**Search for a target maximum gap near the Fermi level among point defects in crystals that contain nitrogen**

This section searches 11 point defects in crystals that contain nitrogen for a maximum gap near the Fermi level of 0.437 eV, with a tolerance of 0.100 eV. The maximum gap near the Fermi level of each candidate is computed in turn with GPAW at the PBE level. The following table gives the distance to the site's neighbours of every candidate. These values come from earlier calculations.

| candidate | crystal structure | defect | mean distance to neighbours (Å) |
|---|---|---|---|
| Ge3N4 | I-43d | Se-doped, cell of 28 atoms | 2.361 |
| BN | wurtzite | Ti-doped, cell of 48 atoms | 1.889 |
| SiGe5N8 | I-4 | Sb-doped, cell of 28 atoms | 2.051 |
| ScAl3N4 | Cm | Hf-doped, cell of 32 atoms | 2.076 |
| ScAlGa2N4 | P-42m | 25% C | 2.063 |
| Si5GeN8 | Pm | C-doped, cell of 42 atoms | 1.837 |
| MnSiN2 | Pna2_1 | Bi-doped, cell of 32 atoms | 2.247 |
| Si2N2O | Cmc2_1 | Sb-doped, cell of 30 atoms | 2.051 |
| InAlN2 | Cm | 25% O | 2.113 |
| Ga3InN4 | Pmn2_1 | 16.7% Sn | 2.126 |
| AlAuC2N4 | C2/m | 16.7% B | 1.343 |

Earlier results for point defects in crystals that contain nitrogen show that those with a larger distance to the site's neighbours mostly have a smaller maximum gap near the Fermi level. This was used to guide the choice.

The search begins with Hf-doped ScAl3N4, which gives 2.931 eV. The value exceeds the target. Next is Se-doped Ge3N4, whose distance to the site's neighbours is larger, at 2.361 Å. The result is 0.499 eV. The target is met by Se-doped Ge3N4, with a value of 0.499 eV.